FeP (Pnma): density controlled by biaxial strain in the (010) plane

Which biaxial strain in the (010) plane gives FeP (Pnma) a density of 6.482 g/cm³, to within 0.010 g/cm³? PBE runs in VASP 6.6.1 settle this. Only the settings -3, -2, -1 and 0 % are available for runs.

The search starts at 0 %, which gives 6.353 g/cm³. The result so far is too low. As stretching a crystal usually lowers its density, the search moves to -1 %, which yields 6.422 g/cm³.

A straight line through the last two runs reaches the target at about -1.9 %. The nearest available setting is -2 %, which gives 6.486 g/cm³. That is within the tolerance. The search stops here, after three runs.